Candidates: 12 crystals of space group P4/nmm that contain oxygen. The band gap on the k-point mesh of each is calculated in turn with PBE+U in VASP 6.6.1 until one reaches 0.72 eV within 0.10 eV. Zero stands for any gap under 0.1 eV.

The table below gives the mean atomic mass of every candidate, which is known beforehand.

| candidate | mean atomic mass (u) |
|---|---|
| LiNi2O2F | 29.22 |
| Ni3GeO5 | 36.52 |
| SrDyMn2O5 | 48.89 |
| KErMnO4 | 46.47 |
| GdInSe2O | 89.20 |
| Mn2CdSiO5 | 36.71 |
| NaLaVO4 | 39.55 |
| Na2VGeO5 | 27.73 |
| Sr2FeO3F | 42.58 |
| Li2VSiO5 | 19.21 |
| Na2MnSiO5 | 23.22 |
| NaCo2SbO4 | 40.83 |

Guide for crystals of space group P4/nmm that contain oxygen: a higher mean atomic mass mostly means a smaller band gap on the k-point mesh, according to earlier results.

Candidate 1: Sr2FeO3F. Result: 2.88 eV.

Since the value exceeds the target, GdInSe2O is chosen next for its higher mean atomic mass of 89.20 u. Result: 0.70 eV.

This crystal is the one sought. The search is complete.